Locating a wanted elastic constant C33 among crystals of space group I-4m2

This section searches 11 crystals of space group I-4m2 for one whose elastic constant C33 is 146.3 GPa, within 4.0 GPa. Each candidate is calculated in turn with LDA in GPAW. Earlier calculations provide the mean nearest-neighbour distance for every candidate, as listed in the table.

```
candidate  mean nearest-neighbour distance (Å)
CdHg2S3                                   2.51
Al3SbAs2                                  2.49
In2BAsP2                                  2.31
MgHg2Te3                                  2.77
Al2BAs2P                                  2.24
Al2InAs2P                                 2.44
Zn2CdS3                                   2.33
AlGa2P2N                                  2.18
GaB2SbAs2                                 2.19
Be2CdS3                                   2.16
BeCd2Se3                                  2.42
```

Since earlier results for crystals of space group I-4m2 show that those with a larger mean nearest-neighbour distance mostly have a lower elastic constant C33, the mean nearest-neighbour distance of each candidate offered a guide to where its elastic constant C33 would lie. The first candidate is MgHg2Te3, and its elastic constant C33 comes out as 52.5 GPa. With the value too low, a candidate with a smaller mean nearest-neighbour distance follows. Zn2CdS3, whose mean nearest-neighbour distance is 2.33 Å, gives 108.1 GPa. The result lies below the target. The next candidate therefore has a smaller mean nearest-neighbour distance: Be2CdS3, at 2.16 Å, which gives 145.5 GPa. The crystal therefore meets the condition, and no further candidates need to be checked.